### Cd2SeS (P3m1): adjusting biaxial strain in the (0001) plane to obtain a required mean nearest-neighbour distance

The mean nearest-neighbour distance of Cd2SeS (P3m1) is to be brought to 2.5736 Å, within 0.0007 Å, by adjusting the biaxial strain in the (0001) plane. All runs use PBEsol in Quantum ESPRESSO 7.5. Results can be obtained at -1, -0.5, 0, +0.5 and +1 %. Intermediate or additional settings are not available.

At 0 %, the initial calculation yields 2.5668 Å. At this stage the result is too low. It is known that stretching a crystal usually moves its atoms apart. The search therefore moves to +0.5 %, where the value is 2.5703 Å. From the last two runs, a linear estimate puts the target at approximately +0.97 %. The nearest setting that can be used is +1 %, which gives 2.5738 Å. This lies within the tolerance, and the search ends here.